## Identifying, among crystals of space group Cm, a crystal with the required shear modulus

To identify, among 12 crystals of space group Cm, a crystal with a shear modulus of 67.2 GPa to within 2.0 GPa, MACE-MPA-0+D3(BJ) calculations in MACE are carried out for one candidate after another. The table below lists the formation energy of each candidate, taken from calculations carried out previously.

| candidate | formation energy (eV/atom) |
|---|---|
| Al6Sb2As3P | -0.316 |
| Cd4HgS5 | -0.585 |
| Cd4HgSe5 | -0.501 |
| YGaInN3 | -0.724 |
| ScAlO3 | -3.382 |
| Ba2ZrHf3Sn2O12 | -3.147 |
| Zn2AlGa2InO8 | -2.077 |
| AlGa2In3Sb6 | -0.060 |
| Cd4HgTe5 | -0.304 |
| La4C4S3O | -1.333 |
| Ba2SrTi3O9 | -3.339 |
| GePbN2O | -0.075 |

The choice is guided by earlier results for crystals of space group Cm, in which the shear modulus is mostly lower where the formation energy is higher.

For Zn2AlGa2InO8, the first crystal calculated, the shear modulus is 60.0 GPa.

To raise the result, a candidate with a lower formation energy is needed, and Ba2SrTi3O9 (-3.339 eV/atom) is calculated next, giving 68.1 GPa.

The result agrees with the target of 67.2 GPa to within the tolerance, so this crystal is the one required.